This search covers 13 crystals of space group P3m1. The target phonon-limited hole mobility at 300 K is 919.9 cm²/(V s), with a tolerance of 30.0 cm²/(V s). One candidate at a time is calculated with r2SCAN, using VASP 6.6.1. Mobilities combine HSE06 bands (VASP) with GGA electron–phonon couplings (Quantum ESPRESSO).

The following table lists the band gap of the candidates. Each value is taken from earlier calculations.

\begin{tabular}{lr}
\hline
candidate & band gap (eV) \\
\hline
AlSiCN & 3.9 \\
Zn3Se2S & 1.9 \\
Al2InAs3 & 1.4 \\
ZnBeTe2 & 2.1 \\
Mg2TeSe & 2.4 \\
GaSiCN & 3.3 \\
GaAl3N4 & 3.9 \\
AlIn2Sb3 & 0.5 \\
InSiCN & 1.9 \\
AlB2SbP2 & 0.6 \\
MgSnPbS3 & 0.3 \\
AlGaTlP3 & 0.9 \\
AlGaIn2N4 & 0.8 \\
\hline
\end{tabular}

Earlier results for crystals of space group P3m1 help here. In them, band gap and phonon-limited hole mobility at 300 K mostly move in opposite directions. The choice of candidate follows from this. We start with AlSiCN. The calculation gives 80.8 cm²/(V s). This is below the target. A smaller band gap should help. AlIn2Sb3 has a band gap of 0.5 eV, and its result is 902.0 cm²/(V s). The value meets the target of 919.9 cm²/(V s). The search ends with this crystal.